For Ti2NbW3N6 (P3m1), which pressure brings the volume per atom to 9.770 Å³, give or take 0.010 Å³? We find out by running PBEsol in VASP 6.6.1. Calculations can be done at 0, 2.5, 5, 7.5 and 10 GPa and at no other settings.

The first run, at 0 GPa, gives 9.901 Å³.

So far the result is too high. We know that pressure lowers the volume per atom. That points us to 2.5 GPa, and this run gives 9.833 Å³.

A linear estimate from the last two points puts the target near 4.8 GPa, so we run at 5 GPa, the closest setting, and get 9.766 Å³.

This is within the tolerance, and no further runs are needed.